The target is a mean nearest-neighbour distance of 2.414 Å for Hf3TiAl2C2 (P-3m1), within 0.001 Å, and the setting to be found is the biaxial strain in the (0001) plane. All runs use r2SCAN in VASP. Calculations can be run only at the following settings: -0.75, 0, +0.75 and +1.5 %.

Starting at 0 %, the calculation gives 2.398 Å.

The value so far is too low. Since stretching a crystal usually moves its atoms apart, the next run moves to +1.5 %, which gives 2.414 Å.

With this result inside the tolerance, the search for 2.414 Å is complete after two runs.